## Pd (fcc): the isotropic strain required for a prescribed shortest interatomic distance

To determine at which isotropic strain the shortest interatomic distance of Pd (fcc) comes to 2.671 Å (within 0.004 Å), we performed a series of PBEsol calculations with the unnamed plane-wave code. Runs can be carried out only at -3, -2.5, -2, -1 and 0 %, with no intermediate settings.

The search starts at -3 % with a result of 2.660 Å.

It is known that stretching the lattice lengthens the bonds. As the value reached so far is too low, the search moves to the side this points to, where -2 % gives 2.687 Å.

A straight line through the last two runs reaches the target at about -2.59 %. The nearest available setting is -2.5 %, which gives 2.673 Å.

The value is within the tolerance, which ends the search.